Which of the crystals of space group P4/mmm that contain ruthenium has the required formation energy

Among 9 crystals of space group P4/mmm that contain ruthenium, we seek one whose formation energy is -0.106 eV/atom, to within 0.020 eV/atom. Each candidate is calculated in turn with RPA@r2SCAN, using VASP 6.6.1. Before these calculations, the structures were relaxed with a different method, r2SCAN.

Each candidate's mean atomic mass is known already, and the table below lists it.

| candidate | mean atomic mass (u) |
|---|---|
| Co2RuMo | 79 |
| Al2Ru | 52 |
| Al4Ni3Ru | 48 |
| Al2CuRu | 55 |
| TaCo2Ru | 100 |
| Ru2WMo | 120 |
| NbCo2Ru | 78 |
| RuSi2 | 52 |
| FeRuSi4 | 45 |

For crystals of space group P4/mmm that contain ruthenium, earlier results indicate that the formation energy is mostly higher where the mean atomic mass is higher. The choice of candidate is guided accordingly.

We begin with FeRuSi4, for which the calculation gives -0.261 eV/atom. The result falls short of the target. We therefore turn to Al2CuRu, whose mean atomic mass is higher at 55 u, and obtain -0.521 eV/atom. The result for Al2CuRu does not follow the expected tendency, moving away from the target. We conclude that the mean atomic mass is not all that counts and carry on. Since the value is too low, the next candidate should have a higher mean atomic mass. We choose Co2RuMo (79 u), which gives 0.082 eV/atom. From a linear estimate based on the last two results, the target should lie at a mean atomic mass of about 72 u. The nearest candidate left is NbCo2Ru (78 u), which gives -0.103 eV/atom. This crystal is therefore the one sought, and the search ends here.